Finding the biaxial strain in the (001) plane that sets the in-plane stress of Si2GeSnO8 (Imm2)

We ask at which biaxial strain in the (001) plane the in-plane stress of Si2GeSnO8 (Imm2) reaches 8.0 GPa, within 0.8 GPa. Rigid-ion Morse calculations in LAMMPS answer this. Calculations are available only at -2, -1, +1 and +2 %.

The first run, at -1 %, gives -4.5 GPa.

Because more stretching needs more tensile stress, a result that is too low points to +2 %. That setting gives 7.8 GPa.

The target is reached within the tolerance. In total, two runs were made.